### Finding the biaxial strain in the (0001) plane that gives Li4TaV2BiO12 (R3) a chosen volume per atom

At which biaxial strain in the (0001) plane does the volume per atom of Li4TaV2BiO12 (R3) reach 10.489 Å³, within 0.020 Å³? This section answers the question with PBEsol calculations in the unnamed plane-wave code. The set of allowed settings is limited to 0, +0.8, +1.6 and +2.4 %.

At 0 %, the first run gives a value of 10.124 Å³. We know that stretching a crystal usually gives it more volume. With the current value too low, this points to +0.8 % as the next setting, which gives 10.243 Å³.

From the last two runs, a linear estimate gives about +2.45 %. The run at +2.4 %, the nearest setting available, yields 10.487 Å³. Since this is close enough to 10.489 Å³, the search is complete.